Target: a density of 9.36 g/cm³ for Ta3Al3C5 (P6_3/mmc), within 0.03 g/cm³. Variable: pressure. Method: MACE-MPA-0 in MACE. The settings at which a run can be performed are 0, 5, 10, 15 and 20 GPa, and no intermediate values are available.

A first calculation at 15 GPa gives 9.68 g/cm³. So far the result is too high. It is known that pressure raises the density. The next setting is therefore 5 GPa, and it yields 9.35 g/cm³. With this result inside the tolerance of the target, the search is complete. Between the runs, the interpolated setting for exactly 9.36 g/cm³ is about 5.30 GPa.